Search over pressure for AlB3N4 (Imm2). Goal: effective electron mass = 0.64 mₑ within 0.01 mₑ. Runs: LDA, SIESTA. Relaxation was done separately, with r2SCAN+D3(BJ). Runs are available only at 0, 1.5, 3 and 4.5 GPa.

Start at 3 GPa. Result: 0.51 mₑ. Low by more than the tolerance. Second point at 4.5 GPa: 0.47 mₑ. Further from the target after the last step. Other side, at 0 GPa, gives 0.64 mₑ. That meets the tolerance. No further runs needed.